The question is which strain along [100] under uniaxial stress brings the volume per atom of Cu2SiS3 (Cmc2_1) to 17.105 Å³, within 0.010 Å³. It is answered with r2SCAN+rVV10 in the unnamed plane-wave code. The data set covers -2, -1, 0, +1 and +2 % and no other settings.

The first run, at +2 %, gives 17.394 Å³. So far the result is too high. We know that stretching a crystal usually gives it more volume. This points to 0 %, which gives 17.250 Å³. Drawing a straight line through the last two results puts the target near −2.0 %. The closest setting we can use is −2 %. The result is 17.103 Å³. The result is within the tolerance, so no further run is needed.